Among 10 crystals that contain gallium, one with a Young's modulus of 95 GPa, within 6 GPa, was sought. The Young's modulus was calculated for one candidate at a time with VASP at the PBEsol level.

From earlier calculations, the following values of formation energy are available for the candidates.

| candidate | structure | formation energy (eV/atom) |
|---|---|---|
| Al3Ga2Sb4As | R3m | -0.1476 |
| ScGaInN3 | P3m1 | -0.6676 |
| Ba2TaGaO6 | Fm-3m | -2.8751 |
| MgGaInSe4 | R3m | -0.6466 |
| Al2GaAs3 | Imm2 | -0.3907 |
| YGa2InO6 | R3 | -2.2664 |
| LiGaO2 | R-3m | -2.0774 |
| KGaO2 | R-3m | -1.7934 |
| Ga2InAs2P | I-4m2 | -0.2671 |
| ScGa2InO6 | P3m1 | -2.1920 |

Earlier results for crystals that contain gallium show that those with a higher formation energy mostly have a lower Young's modulus. This is used to guide the choice of candidates.

YGa2InO6 was calculated first, yielding a Young's modulus of 178 GPa.

A result above the target was obtained, so ScGaInN3 was selected, having a higher formation energy of -0.6676 eV/atom. The calculation gave 273 GPa.

For ScGaInN3, the deviation from the target increased, in contradiction to the rule of thumb. Factors other than the formation energy must contribute, and further candidates were considered. A result above the target was obtained, so Al3Ga2Sb4As was selected, having a higher formation energy of -0.1476 eV/atom. The calculation gave 79 GPa.

A linear estimate from the last two results indicated a formation energy of about -0.1905 eV/atom. The nearest remaining candidate, Ga2InAs2P (-0.2671 eV/atom), yielded 96 GPa.

The search was concluded with Ga2InAs2P, whose value of 96 GPa meets the target of 95 GPa. Altogether, four runs were needed.